## Screening crystals that contain barium by band gap

We want a crystal with a band gap of 8.53 eV, within 0.20 eV, from a list of 11 crystals that contain barium. Method: LAK, program: VASP 6.6.1, one candidate per run. The crystal structures were relaxed beforehand with HSE06. Known mean atomic mass values for the candidates:

| candidate | structure | mean atomic mass (u) |
|---|---|---|
| Ba3Zr2TiO9 | P-3m1 | 52.42 |
| Ba2AlGa3O8 | P3 | 45.63 |
| Ba2ZrTiO6 | P4/mmm | 50.97 |
| Ba2HfTiO6 | P4/mmm | 59.70 |
| BaGeF6 | R-3m | 40.49 |
| BaSnF6 | R-3m | 46.25 |
| Ba2LuRuO6 | Fm-3m | 64.67 |
| Ba3Zr2HfO9 | P-3m1 | 61.13 |
| BaAl2O4 | P6_322 | 36.47 |
| BaSiF6 | R-3m | 34.93 |
| Ba3Zr2PbO9 | P-3m1 | 63.04 |

Earlier work on crystals that contain barium suggests a rule of thumb: where the mean atomic mass is higher, the band gap is mostly smaller. We follow it here.

The first run is Ba3Zr2PbO9, giving 3.68 eV. That falls short. Trying a lower mean atomic mass with BaGeF6 (40.49 u) gives 7.09 eV. Below target. Next is BaSiF6, with a lower mean atomic mass (34.93 u). Result: 8.55 eV. So this crystal is the one the search was after. Done after three runs.